## Matching a set surface energy within films that contain carbon

Among 11 films that contain carbon, the search looks for a surface energy of 1.748 J/m², within 0.050 J/m². Each candidate receives its own calculation with r2SCAN+D3(BJ)-ATM in the unnamed code.

The following table gives the mean nearest-neighbour distance of each candidate from earlier calculations.

```
candidate         crystal structure    film  mean nearest-neighbour distance (Å)
Ti2CN(11-20)                   R-3m   6.0 Å                                1.996
KSrCO3F(11-20)                P-6m2   5.2 Å                                1.821
Hf2CN4(10-11)                 P-3m1  11.3 Å                                1.709
Ti3MoSi2C6(100)                  C2   9.7 Å                                1.897
HfTaNbC3(110)                  I4mm   9.0 Å                                2.160
ZrTiC2(110)                  P4/mmm  20.5 Å                                2.221
Si2GeSnC2(11-20)               P3m1   5.3 Å                                1.964
KCaCO3F(11-20)                P-6m2   7.7 Å                                1.762
ZrZnAgC2(100)                 I-4m2   8.1 Å                                2.097
Na5LiC6(010)                   Imm2   6.1 Å                                1.861
CsCSN(100)                     Pnma  12.3 Å                                1.786
```

The search relies on a trend from earlier results for films that contain carbon: where the mean nearest-neighbour distance is larger, the surface energy is mostly higher as well.

The search starts with KSrCO3F(11-20), whose surface energy comes out at 0.577 J/m². The result falls short of the target. The search moves to a larger mean nearest-neighbour distance and takes Ti2CN(11-20) (1.996 Å), which gives 3.683 J/m². The last two results, joined by a straight line, point to a mean nearest-neighbour distance of about 1.887 Å. Ti3MoSi2C6(100) (1.897 Å) lies nearest and gives 1.735 J/m². The crystal therefore fits the target, which ends the search.